The question was at which biaxial strain in the (0001) plane the strain normal to the plane of ZrHfTiN3 (P3m1) reaches -0.570 %, within 0.100 %. It was answered by calculations with PBE in VASP 6.6.1. No runs can be made at settings other than -1.5, -0.75, +0.75 and +1.5 %.

First, a run at -1.5 % was made, giving 1.271 %.

It is known that a crystal that is stretched in a plane usually gets thinner across it. With the current value too high, the search was therefore moved to -0.75 %, where 0.633 % was found.

From a straight line through the last two runs, the target is expected at about +0.66 %. The closest available setting is +0.75 %, and it gave -0.595 %.

With this result the target of -0.570 % is reached within the tolerance, and the search was ended after three runs.